**Tuning the band gap of ZnCdSn2O6 (R3) through the share of Sn replaced by Ge**

Which share of Sn replaced by Ge gives ZnCdSn2O6 (R3) a band gap of 1.288 eV? A result within 0.040 eV counts as a hit. Runs are made with PBEsol in VASP. The calculations can be done only at 0, 25, 50, 75 and 100 %.

We start at 100 %. The result is 1.907 eV. The first run used the setting at one end of the range, and its result was too high. Only settings on one side of it are left. The next run uses 50 %. It gives 1.456 eV. The last two runs give a linear estimate of about 31 %. The nearest available setting is 25 %. There we get 1.275 eV. The value lies within the tolerance. We stop after three runs.